**LaS (rock salt): adjusting biaxial strain in the (001) plane to reach a set Fermi velocity**

The question was at which biaxial strain in the (001) plane the Fermi velocity of LaS (rock salt) reaches 6.746 ×10⁵ m/s, within 0.020 ×10⁵ m/s. We answered it with PBEsol calculations in the unnamed code. Only the settings 0, +1, +2 and +3 % were available for the runs.

The first run, at 0 %, gave 7.068 ×10⁵ m/s.

After the first run at the end of the range gave too high a value, the only settings left were on one side of it. We ran +2 % next. The result was 6.751 ×10⁵ m/s.

That result met the target of 6.746 ×10⁵ m/s, and no further runs were made.